For PbS (Cmcm), the pressure is sought that gives a lattice parameter c of 4.191 Å, with a tolerance of 0.005 Å. All runs use rev-vdW-DF2 in VASP. Only the settings 0, 2, 4, 6 and 8 GPa are available for the calculations.

An initial run at 0 GPa returns 4.289 Å. At this stage the result is too high, and pressure usually shortens the lattice parameters. Setting 4 GPa is therefore run next. It gives 4.235 Å. Drawing a straight line through the two latest results puts the target near 7.3 GPa, so the next run is at 8 GPa. It gives 4.191 Å. With this result inside the tolerance, the search is concluded.